### Ag2PdO2 (Immm): setting the density by biaxial strain in the (010) plane

Goal: find the biaxial strain in the (010) plane at which the density of Ag2PdO2 (Immm) reaches 8.872 g/cm³, within 0.020 g/cm³. Calculations with r2SCAN+rVV10 in VASP 6.6.1 are used to answer this. Only -2, -1, 0, +1 and +2 % are available as settings for the runs.

The search starts at +1 %, which gives 8.662 g/cm³. Current result is too low, and stretching a crystal usually lowers its density. That points to 0 %, which comes out at 8.774 g/cm³.

From the last two runs, a linear estimate gives roughly −0.9 %. The closest setting that can be run is −1 %, and it yields 8.878 g/cm³. That is within tolerance, so the search stops here.